At which biaxial strain in the (010) plane does the Fermi velocity of TiTaSi2 (Immm) come to 5.357 ×10⁵ m/s, to within 0.020 ×10⁵ m/s? This is answered here by LDA calculations using FLEUR. Structural relaxation was carried out in advance with PBE. The available settings are restricted to 0, +1, +2 and +3 %.

Starting at 0 %, the calculation yields 5.407 ×10⁵ m/s. The first run was made at an extreme of the available settings, and the value obtained was too high. Only the settings on one side therefore remain, and +1 % is taken next. It gives 5.312 ×10⁵ m/s. Although the target of 5.357 ×10⁵ m/s lies between the results for the adjacent settings 0 % and +1 %, both results are outside the tolerance, and the search is closed without a match. The closest value, 5.312 ×10⁵ m/s, is obtained at +1 %. Interpolating linearly between the two results gives about +0.5 % for the target.